# BaO (rock salt): finding the pressure that gives the wanted width of the top valence band

To find the pressure at which the width of the top valence band of BaO (rock salt) comes to 1.33 eV (within 0.02 eV), I ran PBE calculations in the unnamed code. Settings other than -2, -1, 0, 2.1, 4.5, 9, 15, 22.5 and 30 GPa could not be run, so only those values are covered.

A first run at 22.5 GPa yields 2.51 eV. That is too high, and one run doesn't show which way to go, so the second run is at 2.1 GPa. It gives 1.52 eV. Based on a straight line through the previous two runs, about −1.8 GPa should do it. Running at −2 GPa, the nearest option, gives 1.26 eV. Drawing a straight line through the last two points puts the target near −0.9 GPa. At −1 GPa, the closest setting available, the result is 1.32 eV. That is within tolerance of the target, so the search stops here.